Matching a target minimum direct gap in ZnHgSeS (P3m1) by varying the thickness of a film with (11-20) faces

The thickness of a film with (11-20) faces is sought at which the minimum direct gap of ZnHgSeS (P3m1) reaches 1.57 eV, within 0.04 eV. This is answered by calculations with PBEsol in VASP 6.6.1. Available settings: 4, 6.1, 8.1 and 10.1 Å. No other settings can be run.

The first run is made at 8.1 Å. It gives 1.33 eV. Too low a value is obtained. One run does not show the direction. A second run is therefore made at 4 Å, with 1.89 eV. One result at 4 Å and one at 8.1 Å enclose the target. So the next run is made at 6.1 Å, giving 1.54 eV. The target of 1.57 eV is therefore reached within the tolerance. The search stops here.